The question is at which biaxial strain in the (0001) plane the strain normal to the plane of CdPSe3 (R-3) reaches 1.483 %, within 0.100 %. Calculations with rev-vdW-DF2 in Quantum ESPRESSO 7.5 are used to answer it. The accessible settings are limited to -2, -1, +1 and +2 %.

A first run at -1 % gives 0.721 %. So far the value is too low. The relevant fact is that a crystal that is stretched in a plane usually gets thinner across it. Accordingly, -2 % is tried next. Its result is 1.446 %. This lies within the tolerance of the target, and the search ends.